## Target density of Ba2TiSnO6 (Fm-3m): scan over pressure

The task was to find the pressure at which the density of Ba2TiSnO6 (Fm-3m) reached 6.75 g/cm³, within 0.02 g/cm³. This was answered with calculations using rigid-ion Morse in LAMMPS. Only the settings 0, 2, 4, 6 and 8 GPa were accessible to the calculations.

A first run was made at 0 GPa. It gave 6.66 g/cm³.

The value at that point was too low. Since pressure raises the density, the next run used 4 GPa, which gave 6.82 g/cm³.

Drawing a straight line through the last two results gave about 2.2 GPa for the target. The run at 2 GPa, the nearest possible setting, gave 6.74 g/cm³.

With this result inside the tolerance, the search was complete after three runs.

The following table records every run, in the sequence in which it was done.

| pressure (GPa) | density (g/cm³) |
|---|---|
| 0 | 6.66 |
| 4 | 6.82 |
| 2 | 6.74 |